The task: find the biaxial strain in its plane at which the ionisation energy of AgBP2S6 (single layer) comes to 6.86 eV, within 0.01 eV. The runs use PBE0@PBE in GPAW 26.7.0. Structure relaxation was done separately, with PBE. Each run must use one of the listed settings. These are -1.5, -0.75, 0, +0.75 and +1.5 %.

Run one is at 0 %. It yields 6.83 eV. Too low, then. With one run, the direction is not yet clear. We try −1.5 % next and get 6.72 eV. Draw a straight line through the last two results. It hits the target at about +0.41 %. We run the nearest setting, +0.75 %, and get 6.86 eV. The result matches 6.86 eV within the tolerance. We stop here.